For Ta2W4Mo (R-3m), which strain along [0001] under uniaxial stress brings the density to 17.097 g/cm³, within 0.010 g/cm³? We calculate it with r2SCAN, using VASP. Any run has to use one of -2.4, -1.2, 0, +1.2 and +2.4 %. Settings in between are not available.

The first run, at 0 %, gives 17.237 g/cm³. The value so far is too high. Since stretching a crystal usually lowers its density, the next setting to try is +1.2 %, and it gives 17.168 g/cm³. Fit a straight line to the last two results and the target lands at roughly +2.4 %. At +2.4 %, the nearest setting, we get 17.095 g/cm³. The result matches 17.097 g/cm³ within the tolerance, which ends the search after three runs.